## Exercise: choosing from crystals that contain aluminium by effective electron mass

We searched among 9 crystals that contain aluminium for one with an effective electron mass of 0.495 mₑ, within 0.010 mₑ, calculating the effective electron mass of one candidate at a time with LDA in the unnamed code.

Each candidate's minimum direct gap had been calculated earlier. The values were as follows.

```json
[
  {"candidate": "Al2AsP (P3m1)", "minimum direct gap (eV)": 2.06},
  {"candidate": "ScAlO3 (R-3)", "minimum direct gap (eV)": 4.59},
  {"candidate": "LaLuAl2O6 (I-42m)", "minimum direct gap (eV)": 3.78},
  {"candidate": "AlGa2P3 (P3m1)", "minimum direct gap (eV)": 1.43},
  {"candidate": "AlInP2 (R3m)", "minimum direct gap (eV)": 1.43},
  {"candidate": "MgHfAl2O6 (R32)", "minimum direct gap (eV)": 3.89},
  {"candidate": "LaYAl2O6 (P4/mmm)", "minimum direct gap (eV)": 3.49},
  {"candidate": "ZnAl2SiO6 (I4/m)", "minimum direct gap (eV)": 1.96},
  {"candidate": "Al2GaP3 (P3m1)", "minimum direct gap (eV)": 2.04}
]
```

For crystals that contain aluminium, earlier results indicated that a larger minimum direct gap mostly went with a larger effective electron mass. We used this to choose among the candidates.

Starting with Al2GaP3, we found an effective electron mass of 0.331 mₑ. The last value fell short of the target, so Al2AsP, with its larger minimum direct gap of 2.06 eV, was calculated next, giving 0.321 mₑ. Against expectation, Al2AsP took the result further from the target. This showed that more than minimum direct gap was involved, and the search continued. Since the value was below the target, the search moved to a larger minimum direct gap with LaYAl2O6, at 3.49 eV, which gave 0.489 mₑ. With the value inside the tolerance around the target of 0.495 mₑ, this crystal was the answer, found after three runs.